A target band gap among crystals that contain sulfur

The search looks among 8 crystals that contain sulfur for one with a band gap of 1.587 eV, within 0.080 eV. Each candidate is calculated in turn with HLE17 in VASP. Structure relaxation was done earlier, with HSE06.

For all candidates, the mean atomic mass is known in advance. The values are as follows.

```
candidate	mean atomic mass (u)
Al2Ag2SeS3 (C2)	56
Pt2SeS (P4_2)	125
PtS (P4_2/m)	114
Cu2ZnSnS4 (I-4)	55
Pt8SeS7 (P1)	117
InAgS2 (I-42d)	72
ZnCu2SiS4 (Pmn2_1)	44
Al2Au2SeS3 (C2)	78
```

Among crystals that contain sulfur, a higher mean atomic mass mostly goes with a smaller band gap, according to earlier results. The search made use of this.

The search starts with Pt2SeS. The result is 0.223 eV. This is too low. A crystal with a lower mean atomic mass is next. This is Al2Au2SeS3, with a mean atomic mass of 78 u. It gives 2.161 eV. This exceeds the target. PtS is chosen next, since its mean atomic mass of 114 u is higher. The result is 0.345 eV. Of the values computed in three runs, the one for Al2Au2SeS3 (2.161 eV) came closest. By those results and the search rule, the wanted crystal should have a mean atomic mass between 78 u and 114 u. No untried candidate falls there, so the search ends without a result.